### Search for the share of In replaced by Al that yields a target lattice parameter b in In4SbAsP2 (Pm)

The share of In replaced by Al required for the lattice parameter b of In4SbAsP2 (Pm) to reach 4.11 Å, within a tolerance of 0.01 Å, is located by a series of revTPSS runs in VASP. The search was confined to the discrete settings 0, 25, 50, 75 and 100 %.

A value of 4.33 Å results from the initial calculation at 0 %.

The value from the first run at an extreme setting was found to be too high, which left settings on one side only. 25 % was taken next and gave 4.23 Å.

The target is estimated at roughly 55 % by a straight line through the last two points. The calculation is performed at the nearest available setting, 50 %, giving 4.18 Å.

From a straight line through the two most recent results, the target is expected at about 85 %. At 75 %, the nearest available setting, 4.11 Å is obtained.

The result falls within the tolerance, and the search was terminated at this point.